### Searching films with (100) faces for a target ionisation energy

The question is which of 13 films with (100) faces has an ionisation energy of 7.64 eV. A tolerance of 0.20 eV is allowed. Each candidate is calculated one at a time with r2SCAN in VASP 6.6.1. A separate relaxation with PBEsol gave the crystal structures.

The band gaps below are taken from earlier calculations, one per candidate.

| candidate | crystal structure | film | band gap (eV) |
|---|---|---|---|
| SiGe(100) | Pmma | 9.8 Å, H-capped | 1.317 |
| Y2Si3N4O3(100) | P-42_1m | 7.6 Å | 1.761 |
| Bi2SeO2(100) | I4/mmm | 7.7 Å | 1.714 |
| ZrTiO4(100) | Pmn2_1 | 7.8 Å | 4.333 |
| SnO2(100) | P4_2/mnm | 11.9 Å | 1.966 |
| HfTiO4(100) | Pmma | 7.8 Å | 2.798 |
| Al4GaSb5(100) | Imm2 | 4.4 Å | 1.573 |
| In2PBr(100) | Pmn2_1 | 8.3 Å | 0.687 |
| SiGeSn(100) | Ima2 | 8.2 Å, H-capped | 1.142 |
| KMgBi(100) | – | 7 Å, K at the surface | 0.719 |
| WO3(100) | P4/ncc | 13.2 Å | 1.359 |
| SiO2(100) | Pna2_1 | 12.7 Å | 2.943 |
| ZrO2(100) | Pca2_1 | 10.5 Å | 4.035 |

For films with (100) faces, band gaps and ionisation energies mostly rise together in earlier results. So a larger band gap points to a higher ionisation energy. The choice follows this rule. We start with SiGeSn(100). The result is 4.63 eV. The result lies below the target. So we move to a larger band gap. SiO2(100), with 2.943 eV, gives 7.19 eV. Too low. The next candidate needs a larger band gap. We take ZrO2(100), at 4.035 eV. The result is 7.64 eV. That is the crystal we wanted. The search took three runs.